### Setting the Fermi velocity of NbMoN2 (P-3m1) with the strain along [0001] under uniaxial stress: a worked example

In this example we search for a value of the strain along [0001] under uniaxial stress. At that value, the Fermi velocity of NbMoN2 (P-3m1) should be 5.81 ×10⁵ m/s, give or take 0.01 ×10⁵ m/s. We use PBEsol in VASP for every run. Before these calculations, the structures were relaxed. The method used for that step was PBE. Only the following settings can be chosen for a run: -3, -2, -1 and 0 %.

We begin at 0 %. The first run gives 5.95 ×10⁵ m/s. The first run sat at one end of the range of settings, and its result came out too high. That leaves settings on one side only. The next run, at -2 %, gives 5.89 ×10⁵ m/s.

The last step went the right way. It did not go far enough. So we continue to -3 %, which gives 5.81 ×10⁵ m/s. The result is close enough to the target of 5.81 ×10⁵ m/s. We can stop the search now.